# Selecting from crystals of space group Pa-3 by mean nearest-neighbour distance

The search covers 9 crystals of space group Pa-3. For each candidate, GPAW calculates the mean nearest-neighbour distance with LDA. The target is 2.15 Å, with a tolerance of 0.01 Å.

For all candidates, the mean atomic mass is known in advance. It is listed in the following table.

| candidate | mean atomic mass (u) |
|---|---|
| MnSe2 | 71.0 |
| CuSe2 | 73.8 |
| SiSb2 | 90.5 |
| CoP2 | 40.3 |
| PtS2 | 86.4 |
| CuS2 | 42.6 |
| NiAs2 | 69.5 |
| PdAs2 | 85.4 |
| GaAs | 72.3 |

Among crystals of space group Pa-3, a higher mean atomic mass mostly goes with a larger mean nearest-neighbour distance. The search uses this to choose the next candidate.

1. Candidate one is PtS2. It yields 2.37 Å.
2. Since the value is too high, the next crystal needs a lower mean atomic mass. NiAs2 has a mean atomic mass of 69.5 u. Its calculated value is 2.35 Å.
3. The result lies above the target. The search moves to a lower mean atomic mass. The next candidate is CuS2, with 42.6 u. It yields 2.15 Å.

This crystal is the one that was looked for. The search ends here.